Target: a formation energy of -2.16 eV/atom, within 0.07 eV/atom, among 11 crystals of four elements. Candidates were calculated one by one with MACE-MPA-0 in MACE.

From earlier calculations, the candidates have the following mean nearest-neighbour distances:

| candidate | mean nearest-neighbour distance (Å) |
|---|---|
| BaPd2SbP (P4mm) | 2.722 |
| Ca2CuCl2O2 (I4/mmm) | 2.349 |
| Al3Ga2InP6 (P31m) | 2.399 |
| GaSnBO4 (Pnma) | 1.661 |
| GaInAg2Se4 (Ama2) | 2.530 |
| RbLi6BiO6 (R-3m) | 2.091 |
| Li4ZnRh2Pb (R3m) | 2.598 |
| Ti4AlInP2 (P-6m2) | 2.513 |
| Ca2LaRuO6 (R-3) | 2.101 |
| Ga2SiGeO7 (Cm) | 1.730 |
| In4Te2SeS (Pm) | 2.725 |

The choice is guided by earlier results for crystals of four elements: in these, a larger mean nearest-neighbour distance usually comes with a higher formation energy.

We began with Al3Ga2InP6, which gives -0.48 eV/atom.

The value is too high, so the next candidate, Ga2SiGeO7, has a smaller mean nearest-neighbour distance (1.730 Å). It yields -2.17 eV/atom.

This crystal matches the target of -2.16 eV/atom, and the search stops.